The task is to find, among 12 crystals that contain niobium, a crystal with a volume per atom of 8.9 Å³. The tolerance is 0.3 Å³. The calculations use PBEsol in Quantum ESPRESSO, one candidate at a time.

We know the mean atomic mass of each candidate in advance. The table shows these values.

```
candidate,structure,mean atomic mass (u)
TiNbB4,Immm,30.7
Li2NbSbO6,P4/mmm,32.5
TaNbVN3,P3,61.1
LiNbNCl,P-6m2,37.3
Sr2TiNbO6,Fm-3m,41.2
Ti2NbN3,I4/mmm,38.4
Ca2NbBiO6,P4/mmm,47.8
TiNbPb2O6,Pmm2,65.1
Nb3N2O3,Cmc2_1,44.3
NbGaPt,half-Heusler,119.2
Zr2NbSi2,P4/mbm,66.3
HfNbNi2,P4/mmm,97.2
```

We use a rule from earlier results for crystals that contain niobium. In these crystals, the volume per atom mostly rises with the mean atomic mass. So a higher mean atomic mass points to a larger volume per atom.

The search begins with HfNbNi2, which gives 14.7 Å³. Since the result is too high, the next candidate has a lower mean atomic mass. It is Sr2TiNbO6, whose mean atomic mass is 41.2 u. The calculation gives 12.4 Å³. The value is too high. We therefore choose a crystal with a lower mean atomic mass. That crystal is TiNbB4, with 30.7 u. It gives 8.7 Å³. The value for TiNbB4 is 8.7 Å³. This meets the target of 8.9 Å³.